## Candidate selection for a required refractive index among crystals of space group Fm-3m

We require a crystal, from 8 crystals of space group Fm-3m, whose refractive index is 1.705 (tolerance 0.020). Each candidate is calculated in turn with VASP 6.6.1 at the PBEsol level.

The table below lists the band gap of every candidate, as obtained in earlier calculations.

| candidate | band gap (eV) |
|---|---|
| KB3H3 | 4.881 |
| Rb2SiF6 | 7.274 |
| Cs2NiF6 | 1.645 |
| Sr6TiO8 | 3.292 |
| Cs2TaNbO6 | 1.523 |
| Sr6ZrO8 | 3.777 |
| Sr6HfO8 | 3.642 |
| Ca2SiGeO6 | 2.096 |

For crystals of space group Fm-3m, previous results indicate that the refractive index is mostly lower where the band gap is larger. The choice of the next candidate follows this trend.

First candidate: Ca2SiGeO6, giving a refractive index of 2.009. The value exceeds the target. We therefore moved to Sr6ZrO8, whose band gap is larger at 3.777 eV, and obtained 1.923. Being too high, this points towards a larger band gap. The candidate KB3H3, with a band gap of 4.881 eV, gives 1.717. This is the crystal sought, and the search ends after three runs.